Using MACE-MPA-0 in MACE 0.3.16, the longitudinal speed of sound is calculated candidate by candidate until one of the 11 crystals that contain barium comes within 0.1 km/s of 6.4 km/s. For each candidate, the table gives the mean atomic mass, which is known beforehand.

| candidate | structure | mean atomic mass (u) |
|---|---|---|
| Ba3HfTi2O9 | Cmm2 | 55.3 |
| Ba2TiSnO6 | P4/mmm | 53.7 |
| BaSnO3 | cubic perovskite | 60.8 |
| Ba2TiTaO6 | P4/mmm | 59.9 |
| Ba3Zr2TiO9 | P4/mmm | 52.4 |
| Ba2CdHgO4 | Pmn2_1 | 81.5 |
| BaSrTiSnO6 | F-43m | 48.8 |
| Ba3Zr2HfO9 | Cmmm | 61.1 |
| BaLiBi | P-6m2 | 117.8 |
| BaHfAl4 | F-43m | 70.6 |
| Ba2TaSbO6 | P4/mmm | 67.3 |

Guided by earlier results for crystals that contain barium, the search assumes that a higher mean atomic mass mostly means a lower longitudinal speed of sound.

First in line is Ba3HfTi2O9, with a longitudinal speed of sound of 6.0 km/s. The result falls short of the target. Moving to a lower mean atomic mass, the next candidate is BaSrTiSnO6 (48.8 u), which gives 6.7 km/s. Following a straight line through the previous two results, a mean atomic mass of about 51.6 u should hit the target. The candidate nearest to that is Ba3Zr2TiO9 (52.4 u), giving 6.8 km/s. Contrary to the rule of thumb, Ba3Zr2TiO9 took the value further from the target. Clearly mean atomic mass does not decide everything, and the search continues. Since the value is above the target, a candidate with a higher mean atomic mass is chosen: Ba2TiSnO6, at 53.7 u. Its result is 6.4 km/s. With this result, the search has found its crystal.